Out of 11 crystals of space group R-3m, one with a Debye temperature of 524.78 K is sought, within 20.00 K. Each candidate is calculated in turn with PET-OMat-S in UPET 0.3.1.

For each candidate, the volume per atom is already known from previous calculations. The table lists these values.

| candidate | volume per atom (Å³) |
|---|---|
| NiCuRu2 | 12.8 |
| CoNi4Si10 | 13.2 |
| YSc6N7 | 12.0 |
| Ru4Mo3 | 14.7 |
| Cr6GaSi | 12.5 |
| SiC5N8 | 6.9 |
| Pb8Te4SeS3 | 31.5 |
| Al4CoRh | 16.0 |
| Ta2CrC2 | 11.9 |
| Ti3NbN4 | 10.0 |
| Cs2ZrFe3F12 | 18.5 |

For crystals of space group R-3m, earlier results show that the Debye temperature is mostly lower where the volume per atom is larger. This helps in choosing which candidate to try.

The first candidate is NiCuRu2. Its Debye temperature comes out as 445.65 K.

The result is below the target. A crystal with a smaller volume per atom is next, Ti3NbN4 at 10.0 Å³, and it gives 732.90 K.

A linear estimate through the last two points gives a volume per atom of about 12.0 Å³. The nearest candidate still untried is YSc6N7, at 12.0 Å³, and it gives 807.82 K.

For YSc6N7 the value went the wrong way, contrary to the rule of thumb. The volume per atom alone does not decide the outcome, and the search continues. Since the value is too high, Cr6GaSi is chosen next for its larger volume per atom, 12.5 Å³. It gives 533.13 K.

This is the crystal the search was aiming for.